To find where the volume per atom of FeNiN (P4/mmm) equals 9.434 Å³ within 0.010 Å³, we vary the biaxial strain in the (001) plane and calculate each setting with PBEsol in VASP. We compute this quantity only at 0, +0.5, +1 and +1.5 %.

The search begins at +1.5 %, which yields 9.504 Å³. So far the value is too high. The known trend that stretching a crystal usually gives it more volume points toward +0.5 %, and the run there produces 9.361 Å³. The straight line through the two most recent points crosses the target at roughly +1.01 %. Running at +1 %, as close as the settings allow, gives 9.432 Å³. The result meets the tolerance, and no further runs are needed.